The target is a band gap of 1.2 eV, within 0.2 eV, among 13 crystals of two elements. Each candidate is calculated in turn with PBE+D3, using Quantum ESPRESSO. The geometries used here come from an earlier relaxation with PBE. The mean atomic mass of each candidate is already known:

```
candidate     structure  mean atomic mass (u)
CdTe           P6_3/mmc                   120
ZnO            wurtzite                    41
Mg2Si      antifluorite                    26
LaSi2          I4_1/amd                    65
Si3N4            P6_3/m                    20
GeO2           P4_2/mnm                    35
SnO2           I4_1/amd                    50
SiC                P3m1                    20
BN             wurtzite                    12
InP         zinc blende                    73
GeO2             P6_222                    35
Lu2O3             P-3m1                    80
SiC            wurtzite                    20
```

Earlier results for crystals of two elements show that those with a higher mean atomic mass mostly have a smaller band gap. This guides the choice among the candidates.

For SiC (wurtzite), the first candidate, the calculation gives 2.3 eV.

With the result too high, ZnO is chosen for its higher mean atomic mass of 41 u. It returns 0.8 eV.

Since the result falls short of the target, GeO2 (P4_2/mnm) follows, its mean atomic mass being lower at 35 u. The result is 1.2 eV.

This is the crystal the search was looking for, found after three runs.